To find the biaxial strain in the (001) plane that gives Al2GaInN4 (Pm) a band gap of 2.62 eV within 0.01 eV, I ran HSE06@PBE calculations in GPAW. These values rest on structures relaxed with PBE. Runs are possible only at -1, 0, +1 and +2 %.

At 0 %, the first run gives 2.72 eV. The value lies above the target. To learn which way to go, a second run was made at -1 %, giving 2.75 eV. The last step went the wrong way, so the next run is at +2 %, on the other side. It gives 2.62 eV. This lies within the tolerance of the target, which ends the search.

Below is each run mentioned so far, in the sequence in which it was carried out.

| strain (%) | band gap (eV) |
|---|---|
| 0 | 2.72 |
| -1 | 2.75 |
| 2 | 2.62 |